Screening crystals of space group Cmme for a crystal with a given density

The task is to pick, from 12 crystals of space group Cmme, a crystal with a density of 5.535 g/cm³ within 0.400 g/cm³. We calculate the density with PBE in SIESTA 5.4.2, one candidate at a time. Below we list the mean atomic mass of all candidates, which is already known.

\begin{tabular}{lr}
\hline
candidate & mean atomic mass (u) \\
\hline
WMoSi4 & 65 \\
InAuO & 109 \\
ScGeSbS4 & 53 \\
TaWSi4 & 80 \\
ScGeSbSe4 & 79 \\
CuAuO & 92 \\
AuPt & 196 \\
InCuO & 65 \\
TiAlW4 & 135 \\
TiWSi4 & 57 \\
AgMo & 102 \\
YSc2InN4 & 44 \\
\hline
\end{tabular}

For crystals of space group Cmme, a higher mean atomic mass mostly goes with a higher density, as earlier results show. We use this to choose among the candidates.

The search opens with TiWSi4, whose density is 6.795 g/cm³.

This is too high, so we turn to a crystal with a lower mean atomic mass: YSc2InN4, with 44 u. It gives 5.650 g/cm³.

This is the crystal that was sought, so the search ends here.